The task is to find, among 11 crystals that contain bromine, a crystal whose minimum direct gap is 4.5 eV within 0.2 eV. Each candidate is calculated in turn with PBEsol, using GPAW 26.7.0.

Previous calculations supply the formation energy for all candidates. They are collected in the following table.

```
candidate           formation energy (eV/atom)
Na2CuBr3 (P-3m1)                       −1.1615
CsNaGeBr6 (F-43m)                      −1.1060
Cs5Br4Cl (I4/m)                        −1.9348
Cs2BrF (P4/mmm)                        −2.1425
Cs3CdBr5 (I4/mcm)                      −1.6395
CuBr (wurtzite)                        −0.3315
SrBrF (P4/nmm)                         −3.1736
Cs4GeSnBr12 (R-3m)                     −1.3713
Cs2SI3Br3 (R3m)                        −0.9560
In4BrCl3 (P4/mmm)                      −0.7423
Pb4IBr7 (Cm)                           −0.9887
```

For crystals that contain bromine, earlier results link formation energy and minimum direct gap: where the formation energy is higher, the minimum direct gap is mostly smaller. This trend guides the choice.

For the first candidate, SrBrF, the result is 5.0 eV.

Above the target: the next choice is Cs2BrF, with a higher formation energy of −2.1425 eV/atom, giving 4.3 eV.

This crystal is the one sought, and the search ends.